**Going through crystals of space group Cmc2_1 to match a band gap**

Let's search 11 crystals of space group Cmc2_1 for one whose band gap comes to 3.88 eV, within 0.20 eV, calculating one candidate at a time with PBEsol in VASP 6.6.1. Just so it's clear where the structures come from, they had been relaxed with PBE beforehand, not with the method used for these values.

What we have to start with is the mean atomic mass of each one:

| candidate | mean atomic mass (u) |
|---|---|
| WP2 | 81.9 |
| MgZn2O3 | 33.8 |
| SiAs2O5 | 32.2 |
| AlIn2N3 | 49.8 |
| TaTlO4 | 74.9 |
| NiRu3 | 90.5 |
| SiSb2O5 | 44.0 |
| Cu2SiO3 | 33.9 |
| Si2N2O | 20.0 |
| Na2SiO3 | 20.3 |
| Na2GeO3 | 27.8 |

We can lean on earlier results here. For crystals of space group Cmc2_1, a higher mean atomic mass mostly comes with a smaller band gap. The search opens with MgZn2O3, with a band gap of 1.40 eV. Below the target. Next is Si2N2O, whose mean atomic mass is lower at 20.0 u, giving 4.82 eV. Drawing a straight line through these two points, the target falls near a mean atomic mass of 23.8 u. Closest among the remaining crystals is Na2SiO3 (20.3 u), which gives 3.76 eV. This is the crystal that meets 3.88 eV, and we stop.